The aim was to find the strain along [010] under uniaxial stress at which the band gap of Y4AsClO4 (P2/m) came to 2.33 eV, within 0.01 eV. The runs used GLLB-SC in GPAW. All crystal structures had been relaxed beforehand using r2SCAN. Only a fixed set of settings was available for the simulations: -1, -0.5, 0, +0.5 and +1 %.

The initial run was made at 0 % and gave 2.40 eV. The first value was too high. Without knowing which way to move, we ran a second calculation at +0.5 %, which gave 2.46 eV. A straight line through the last two runs reached the target at about -0.58 %. The nearest available setting was -0.5 %, which gave 2.34 eV. This matched 2.33 eV closely enough, and the search was complete.